The task is to find the pressure at which MnFe3CoNi3 (Pmm2) has a lattice parameter c of 5.472 Å, to within 0.004 Å. Calculations with MEAM, performed in LAMMPS, provide the answer. The setup permits calculations at 0, 3, 6 and 9 GPa, and no other values can be chosen.

At 0 GPa, the calculation yields 5.530 Å.

Because the current value is too high and pressure usually shortens the lattice parameters, the setting is moved accordingly. The run at 6 GPa gives 5.484 Å.

The direction is correct, yet the step was too small. We proceed to 9 GPa and obtain 5.464 Å.

Although the target of 5.472 Å lies between the results for 6 GPa and 9 GPa, which are adjacent among the available settings, neither is close enough. Setting 9 GPa comes closest, with 5.464 Å. Interpolating linearly, the target would be reached at about 7.8 GPa.